## The strain along [001] under uniaxial stress at which ZnSiN2 (Pna2_1) reaches a target density

At which strain along [001] under uniaxial stress does the density of ZnSiN2 (Pna2_1) come to 4.967 g/cm³, within 0.005 g/cm³? We determine this with PBEsol in GPAW. Only the settings -3, -2, -1 and 0 % are open to calculation.

At 0 %, the first run yields 4.895 g/cm³. The value so far is too low. Since stretching a crystal usually lowers its density, the next run moves to -1 %, which gives 4.924 g/cm³. The last step goes the right way but not far enough, so we continue to -3 % and obtain 4.978 g/cm³. The target falls between the results for -3 % and -1 %. We calculate at -2 %, which lies in that interval, and obtain 4.951 g/cm³. No available setting meets the target. The neighbours -3 % and -2 % bracket 4.967 g/cm³, yet both miss it by more than the tolerance. -3 % comes closest, at 4.978 g/cm³, and linear interpolation places the target near -2.6 %.